# Tuning the mean nearest-neighbour distance of ZnCdSeS (P3m1) by biaxial strain in the (0001) plane

This exercise finds the biaxial strain in the (0001) plane giving ZnCdSeS (P3m1) a mean nearest-neighbour distance of 2.4303 Å, within 0.0008 Å. All runs are Stillinger-Weber calculations in LAMMPS 22 Jul 2025. The calculations can be set up for the following settings and no others: -1, -0.5, 0, +0.5 and +1 %.

Starting at 0 % gives 2.4271 Å. It is known that stretching a crystal usually moves its atoms apart. The value so far is too low, so the next run uses +1 %, with a result of 2.4348 Å.

The last two runs define a line that meets the target near +0.42 %. Running at +0.5 %, the nearest setting, gives 2.4308 Å. This falls within the tolerance. The search is complete after three runs.